A band gap of 3.29 eV, within 0.20 eV, is to be found among 10 crystals of four elements. Calculations with MS2 in GPAW 26.7.0 are carried out for one candidate at a time. All calculations were performed on structures that had been relaxed with PBE beforehand. The candidates are listed below together with their mean atomic mass, which is already known.

| candidate | structure | mean atomic mass (u) |
|---|---|---|
| Cd2Sn2TeS3 | Pmmm | 86 |
| AlGaAg2Te4 | I-4 | 103 |
| K2Na2PBr | P4mm | 39 |
| AlGaBiP | Pmm2 | 84 |
| GeBiSbSe4 | I-4m2 | 103 |
| Ba2ZrSnO6 | P4/mmm | 58 |
| LuAl2GaO6 | R3 | 39 |
| Li2TaNbO6 | C2 | 38 |
| Al2GaBN4 | I-4 | 24 |
| Al2InAs2P | Imm2 | 58 |

Among crystals of four elements, earlier results indicate that the band gap is mostly smaller where the mean atomic mass is higher. The candidates are selected with this in mind. The calculation is first performed for K2Na2PBr, yielding a band gap of 0.59 eV. A crystal with a lower mean atomic mass is needed because the last value is too low. The choice falls on Al2GaBN4 (mean atomic mass 24 u), which gives 3.39 eV. The target of 3.29 eV is met within the tolerance, and the search among the crystals ends here.